Finding the share of Ta replaced by Nb at which Ta2O5 (Pbam) reaches a given volume per atom

The question is at which share of Ta replaced by Nb the volume per atom of Ta2O5 (Pbam) reaches 17.20 Å³, within 0.01 Å³. I answered it with r2SCAN calculations in VASP 6.6.1. The setup allows runs at 0, 25, 50, 75 and 100 % and at no other settings.

I started at 0 %, which gives 17.29 Å³.
With the first run at the limit of the range giving a value that was too high, every remaining setting lies on one side of it. Next in line was 50 %, which gave 17.24 Å³.
The last two runs give a linear estimate of about 90 %. The next run is at 100 %, the nearest setting, and gives 17.14 Å³.
The linear estimate from the last two runs is about 70 %. The closest setting available is 75 %, giving 17.20 Å³.
This meets the target of 17.20 Å³ within the tolerance, and the search stops after four runs.